## Finding the shear strain between [001] and [110] at which NiSi2 (fluorite) has a given minimum optical phonon frequency

We want the minimum optical phonon frequency of NiSi2 (fluorite) to be 303.7 cm⁻¹, within 1.0 cm⁻¹. The question is which shear strain between [001] and [110] gives this. Calculations with PBEsol in GPAW answer it. A calculation is possible at 0, +1.8, +3.6 and +5.4 %, but at no other setting.

At 0 %, the first calculation gives 311.2 cm⁻¹. The first run used a setting at one end of the range, and its value is too high. Only settings on one side remain. The next run uses +1.8 %. It gives 303.6 cm⁻¹. This value is close enough to the target of 303.7 cm⁻¹. The search stops here.